The aim is to find, among 16 point defects in crystals that contain arsenic, a crystal whose change in volume per atom comes to 0.917 % within 0.100 %. The change in volume per atom of one candidate at a time is calculated with r2SCAN in the unnamed code. For each candidate, the distance to the site's neighbours is already available from earlier calculations and is collected in the table that follows.

<table>
<tr><th>candidate</th><th>crystal structure</th><th>defect</th><th>mean distance to neighbours (Å)</th></tr>
<tr><td>Al5GaAs2P4</td><td>P3m1</td><td>20% Zn</td><td>2.4367</td></tr>
<tr><td>LaPd2As2</td><td>I4/mmm</td><td>Au-doped, cell of 25 atoms</td><td>2.6390</td></tr>
<tr><td>AlGa2AsP2</td><td>P3m1</td><td>Si-doped, cell of 24 atoms</td><td>2.4049</td></tr>
<tr><td>Cu3AsSe4</td><td>I-42m</td><td>6.67% Cd</td><td>2.6454</td></tr>
<tr><td>MgSnAsP</td><td>I2_12_12_1</td><td>Ga-doped, cell of 32 atoms</td><td>2.4265</td></tr>
<tr><td>Al2AsP</td><td>Pm</td><td>Bi-doped, cell of 48 atoms</td><td>2.6306</td></tr>
<tr><td>AlGaInAs3</td><td>Cm</td><td>Mg-doped, cell of 36 atoms</td><td>2.5692</td></tr>
<tr><td>Al5GaAs3N3</td><td>P3m1</td><td>Ge-doped, cell of 48 atoms</td><td>2.3810</td></tr>
<tr><td>Ga3InSb2As2</td><td>P3m1</td><td>Mg-doped, +1.6% biaxial strain in the (0001) plane, cell of 32 atoms</td><td>2.6997</td></tr>
<tr><td>ZrRuAs</td><td>P-62m</td><td>Ta-doped, cell of 27 atoms</td><td>3.0262</td></tr>
<tr><td>Al2Ga2As3P</td><td>P-4m2</td><td>Se-doped, cell of 32 atoms</td><td>2.5488</td></tr>
<tr><td>Ga3Sb2As</td><td>I-4m2</td><td>11.1% Se</td><td>2.6340</td></tr>
<tr><td>TlBAsP</td><td>R3m</td><td>25% Ge</td><td>2.2079</td></tr>
<tr><td>ZnSnAs2</td><td>I-42d</td><td>Ge-doped, cell of 32 atoms</td><td>2.5330</td></tr>
<tr><td>SrPd2As2</td><td>P4/mmm</td><td>8.33% In</td><td>2.7303</td></tr>
<tr><td>Ga2In2AsP3</td><td>Cmm2</td><td>S-doped, cell of 32 atoms</td><td>2.5486</td></tr>
</table>

In earlier results for point defects in crystals that contain arsenic, a larger change in volume per atom mostly appears together with a larger distance to the site's neighbours, and the search used this relation to decide which candidates to calculate. A first calculation, for Ge-doped Al5GaAs3N3, returns -0.245 %. The value falls short, so Se-doped Al2Ga2As3P is calculated next, as its distance to the site's neighbours of 2.5488 Å is larger. This gives 0.986 %. This crystal is the one that was looked for, and the search stopped here.